The question is which of 10 crystals of space group R3m has an effective electron mass of 0.38 mₑ, to within 0.03 mₑ. The effective electron mass is calculated for one candidate at a time with PBEsol in VASP. The table below gives the minimum direct gap of every candidate, taken from earlier calculations.

| candidate | minimum direct gap (eV) |
|---|---|
| Zr2NiPtSn2 | 1.05 |
| Mg4HgTe5 | 0.76 |
| Al2GaIn4P7 | 0.83 |
| Rb2SI3Cl3 | 1.23 |
| GaBN2 | 3.31 |
| Sc3GaIn3N7 | 0.87 |
| Mg5TeSeS3 | 1.11 |
| BeHgS2 | 0.83 |
| MgSc2O4 | 3.30 |
| LiAsSe2 | 1.20 |

For crystals of space group R3m, earlier data show a larger effective electron mass mostly accompanying a larger minimum direct gap. That trend informs which candidate comes next.

We begin with Sc3GaIn3N7. Its effective electron mass is calculated as 0.32 mₑ. That is too low, so a crystal with a larger minimum direct gap is next: Mg5TeSeS3, whose minimum direct gap is 1.11 eV. It gives 0.22 mₑ. The result for Mg5TeSeS3 moved away from the target, against the rule of thumb, so minimum direct gap is not all that counts. The search goes on. As the result is below the target, the next candidate should have a larger minimum direct gap. LiAsSe2, at 1.20 eV, comes out at 0.16 mₑ. The rule of thumb fails for LiAsSe2, whose result is further off than before. So more than minimum direct gap is at work here. Carrying on. As the result is below the target, the next candidate should have a larger minimum direct gap. Rb2SI3Cl3, at 1.23 eV, comes out at 0.40 mₑ. Rb2SI3Cl3 gives 0.40 mₑ, close enough to 0.38 mₑ. Search closed after four runs.